# Finding the share of Nb replaced by Hf that gives Nb3B2 (P4/mbm) the volume per atom I want

To find the share of Nb replaced by Hf at which Nb3B2 (P4/mbm) has a volume per atom of 12.477 Å³ (within 0.080 Å³), I ran a series of mBEEF calculations with VASP. Only 0, 16.7, 50, 83.3 and 100 % are available as settings for the runs.

The first run, at 16.7 %, gives 12.672 Å³. That is too high, and since a single run does not show which way to go, a second run was made at 0 %, giving 12.451 Å³.

This is close enough to the target of 12.477 Å³, and the search ends after two runs. If the value is to be 12.477 Å³ exactly, interpolation between the runs gives about 2.0 %.